Problem: find one of 13 crystals of space group P4/mmm that contain fluorine with a transverse speed of sound of 2.012 km/s, allowing 0.080 km/s. Calculations use PET-OMAD-S in UPET 0.3.1, one candidate at a time. The mean nearest-neighbour distance of each candidate is known from earlier calculations and is listed below.

```
candidate  mean nearest-neighbour distance (Å)
BaPbF4                                   2.587
CaCdF4                                   2.341
Na2HF                                    2.345
CsRbF2                                   2.894
ZrSF2                                    2.167
RbKF2                                    2.738
SrPbF4                                   2.511
BaSrF4                                   2.548
HfSF2                                    2.145
CaPbF4                                   2.411
K2HF                                     2.700
TiSF2                                    2.033
SnSF2                                    2.167
```

Among crystals of space group P4/mmm that contain fluorine, a larger mean nearest-neighbour distance mostly goes with a lower transverse speed of sound, according to earlier results. The search uses this rule. We begin with BaPbF4 and obtain 1.688 km/s. The result falls short of the target. We therefore choose SrPbF4, whose mean nearest-neighbour distance is smaller (2.511 Å), and obtain 2.005 km/s. Since this agrees with the target 2.012 km/s, the crystal sought has been found.